The question was at which biaxial strain in the (0001) plane the birefringence of BaTiO3 (R3m) reached -0.1700, within 0.0050. I answered it with calculations using PBEsol in VASP. The set of settings open to calculation was 0, +1.5, +3 and +4.5 %, and nothing else.

I started at +1.5 %, which gave -0.1362.

The value was above the target, but a single run gave no direction, so I tried +3 % as well. That gave -0.1711.

That matched the target of -0.1700 within the tolerance, so I stopped.

For exactly -0.1700, interpolating between the runs gave a setting of about +2.95 %.